At which share of S replaced by Se does the density of Cr3Ag2TeS6 (P-62m) come to 7.11 g/cm³, within a tolerance of 0.07 g/cm³? This is established through calculations with PBEsol using GPAW 26.7.0. For this purpose, computations are limited to the values 0, 16.7, 66.7, 83.3 and 100 %.

An initial calculation at 66.7 % yields 6.69 g/cm³. The value falls short of the target, but one run gives no indication of the direction to take. A second run at 100 % gives 7.08 g/cm³. This value lies within the tolerance, and the search concludes.